The aim is to find, among 10 crystals of space group I2_12_12_1, a crystal whose band gap is 1.272 eV within 0.060 eV. We use PBE in CP2K 2026.2 and calculate one candidate at a time.

Earlier calculations give the mean nearest-neighbour distance for every candidate, as listed here.

| candidate | mean nearest-neighbour distance (Å) |
|---|---|
| LaTiNO2 | 2.09 |
| GaCuPCl | 2.33 |
| ZrHfSiN4 | 1.84 |
| LaTiSe2N | 2.42 |
| MgGeAsP | 2.45 |
| ZnGeAsP | 2.41 |
| Al4AsP3 | 2.40 |
| GaAuAsCl | 2.44 |
| AlGaAsP | 2.42 |
| HfSiGeN4 | 1.82 |

The choice is guided by a trend seen in earlier results for crystals of space group I2_12_12_1: a larger mean nearest-neighbour distance mostly means a smaller band gap.

1. For HfSiGeN4, the first candidate, the band gap is 2.614 eV.
2. We need a lower value, so we choose GaCuPCl with its larger mean nearest-neighbour distance of 2.33 Å. It gives 0.770 eV.
3. That falls short. A crystal with a smaller mean nearest-neighbour distance is next, namely LaTiNO2 at 2.09 Å, giving 1.273 eV.

The search ends here, since this crystal is the one sought.